Here is the question. At which share of Hf replaced by Nb does the shear modulus of ZrHfCN (P3m1) reach 134.39 GPa, within 0.90 GPa? We answer it with SevenNet-l3i5 calculations in SevenNet. There are runs at 0, 33.3, 66.7 and 100 %. Those are the only settings we can use.

First try: 100 %. That gives 139.15 GPa.

With the extreme setting yielding an excessive value in the first run, the remaining candidates all lie on a single side. The subsequent calculation at 66.7 % returns 134.21 GPa. This meets the target 134.39 GPa within the tolerance. No more runs are needed.